# Finding the biaxial strain in the (0001) plane that gives ZnHgSeS (R3m) a chosen strain normal to the plane

The question here is at which biaxial strain in the (0001) plane the strain normal to the plane of ZnHgSeS (R3m) reaches 0.77 %, within 0.09 %. We answer it with PBEsol calculations in SIESTA. The available settings are limited to -1, -0.5, +0.5 and +1 %.

The first run, at -0.5 %, gives 0.47 %. Our current value is too low, and a crystal that is stretched in a plane usually gets thinner across it. The search therefore moves to -1 %, which gives 0.94 %. Here the search finds no suitable setting. Neighbours -1 % and -0.5 % give results on either side of 0.77 %, and both are outside the tolerance. The best we can do is -1 %, at 0.94 %. Interpolating in a straight line between the two results, the target would be reached at about -0.82 %.